**Which biaxial strain in the (001) plane gives Nb (bcc) the volume per atom we want**

This search looks for the biaxial strain in the (001) plane that gives Nb (bcc) a volume per atom of 17.337 Å³, within 0.020 Å³. All runs use LDA in Quantum ESPRESSO 7.5. Runs can only be done at the following settings: 0, +0.8, +1.6 and +2.4 %.

The first result, at 0 %, is 17.099 Å³. Given that stretching a crystal usually gives it more volume, and with the last value too low, the search moves on to +1.6 %. That run gives 17.335 Å³. This is close enough to the target of 17.337 Å³, which ends the search after two runs.